The aim is the pressure at which CdPbS2 (P3m1) has a band gap of 2.51 eV (tolerance 0.01 eV). Runs were done with GLLB-SC in GPAW 26.7.0. Geometries come from an earlier relaxation with PBE. There are no runs outside 0, 0.5, 1, 1.5 and 2 GPa, so intermediate settings cannot be checked.

The initial calculation at 0 GPa gives 2.56 eV. Too high at the extreme setting means the remaining settings are all on one side. The next run uses 1 GPa and returns 2.46 eV. From a linear estimate the target lies at about 0.50 GPa, so next is 0.5 GPa, the closest available. It gives 2.51 eV. This meets the target within the tolerance. Total: three runs.